**Screening crystals of four elements by minimum direct gap**

Find one of 10 crystals of four elements whose minimum direct gap is 2.24 eV, within 0.10 eV. You compute the candidates one after another using optB88-vdW in VASP. The structures come from an earlier relaxation with PBEsol, not with the method used here.

For each candidate you already know the mean atomic mass, as listed here.

```
candidate   structure  mean atomic mass (u)
Mg2Cd2SO3      P4/mmm                 44.19
LiInPI            R3m                 69.91
CaTi2PbO6        Pmm2                 43.90
Sr2ZrHfO6      P4/mmm                 54.09
NaInPI            R3m                 73.92
CsRbTiF6         P3m1                 42.25
K2Sr3La2O7       Immm                 52.20
ZrTi2Pb3O9         Pm                 63.50
HfZn2SnO6          R3                 52.40
Cs4CuRhC4       P-3m1                 74.61
```

We pick candidates with a simple rule that holds for crystals of four elements: a higher mean atomic mass usually comes with a smaller minimum direct gap.

The first candidate is CsRbTiF6, and its minimum direct gap comes out as 4.94 eV. That is too high, so the next candidate has a higher mean atomic mass: ZrTi2Pb3O9, with 63.50 u. It gives 2.24 eV. That matches the target of 2.24 eV, and the search ends after two runs.